At what biaxial strain in the (001) plane does the volume per atom of LaAl2BiO6 (I-42m) reach 11.118 Å³, within 0.020 Å³? We answer this with r2SCAN calculations in VASP 6.6.1. Runs are limited to 0, +1.2, +2.4 and +3.6 %, and no intermediate settings are available.

At 0 %, the starting point, the result is 10.798 Å³.

Physically, stretching a crystal usually gives it more volume. As the value so far is too low, the next run was made with +2.4 %, which yields 11.109 Å³.

This lies within the tolerance, and the search is complete after two runs in total.